Our goal here is a minimum direct gap of 2.49 eV for Ta2SbAsO8 (P1), within 0.01 eV. We vary the biaxial strain in the (001) plane and calculate each setting with PBEsol in VASP 6.6.1. We can only run calculations at -1.5, -0.75, 0, +0.75 and +1.5 %, so those are the settings we have to work with.

We begin with +0.75 %, which gives 2.57 eV. We need a lower value but can't tell the direction from one run, so we check +1.5 %. It gives 2.60 eV.

A straight line through the last two runs hits the target at about -1.25 %. The nearest setting we can use is -1.5 %, and it gives 2.49 eV. That is within the tolerance, so we stop here after three runs.

Here are all the runs we just went through, in the order we made them.

| strain (%) | minimum direct gap (eV) |
|---|---|
| 0.75 | 2.57 |
| 1.5 | 2.60 |
| -1.5 | 2.49 |